### Finding a target band gap among crystals of three elements

The runs below search 10 crystals of three elements for one whose band gap is 1.6 eV, allowing 0.1 eV either way. Each run covers one candidate and uses HSE03 in the unnamed code. The crystal structures had been relaxed with LDA before these calculations were made.

Each candidate's mean atomic mass was available from the start and is listed below.

```
candidate	structure	mean atomic mass (u)
MnPt6O8	Fm-3m	90.23
GaAlP2	P-4m2	39.66
ScGa2N3	P3m1	37.74
TiSnS4	I-4	49.14
Ga2BiN3	P3m1	65.07
In2CS	R3m	68.43
Pb3TeS2	I4/mmm	135.55
Ga2InN3	P3m1	49.38
GaAlSb2	P-4m2	85.06
GaAlN2	P-4m2	31.18
```

Within crystals of three elements, previous results show an opposite trend between the two properties: as the mean atomic mass increases, the band gap mostly decreases. The next candidate is chosen with this in mind.

The search starts with Ga2InN3, whose band gap turns out to be 1.3 eV.

To bring the result up, the search picks a crystal with a lower mean atomic mass: GaAlP2 (39.66 u). It gives 2.1 eV.

Drawing a straight line through the last two points gives a mean atomic mass of roughly 45.73 u for the target, and the nearest remaining candidate, TiSnS4 (49.14 u), yields 1.6 eV.

This crystal fits the search, and no further candidates are needed.